Which crystal has a longitudinal speed of sound of 9.112 km/s, within 0.100 km/s? There are 9 crystals that contain titanium to choose from. We calculate the longitudinal speed of sound for one at a time, with PET-OMAD-S in UPET 0.3.1.

We already know the volume per atom of every candidate from earlier calculations. The values are as follows.

```
candidate,volume per atom (Å³)
TiS (NiAs type),14.3
ZrTi3Si2Ge2 (Pm),15.8
HfTi3B8 (P6/mmm),8.8
ZrTi2B6 (R-3m),9.0
TiAs (rock salt),16.8
Ti2WSi2Ge4 (C2),14.7
Hf3TiB8 (P6/mmm),9.4
Ti2VMoN2 (Imm2),11.6
Hf2Ti2C3N (R3m),10.9
```

What do earlier results tell us? For crystals that contain titanium, the longitudinal speed of sound is mostly lower when the volume per atom is larger. We pick candidates with this in mind.

1. Start with Hf3TiB8. Its longitudinal speed of sound is 7.226 km/s.
2. Too low. We move to a smaller volume per atom and choose HfTi3B8 (8.8 Å³). This gives 9.097 km/s.

This crystal is the one we were looking for.